The task: find the strain along [001] under uniaxial stress at which SrO (rock salt) has a transverse strain of -0.410 %, give or take 0.050 %. Each trial is a CHGNet 0.3.0 calculation run in the chgnet package. For this exercise, a calculation can be done at -2, -1, +1 and +2 %, but not in between or beyond these values.

As a starting point we take -1 %, which gives 0.275 %. So far the result is too high. Here it helps that a crystal that is stretched in one direction usually shrinks across it. Following that, we move to +2 %, which gives -0.429 %. The result falls within the tolerance, so the search is finished after two runs. To hit -0.410 % exactly, interpolation between the runs suggests a setting of about +1.92 %.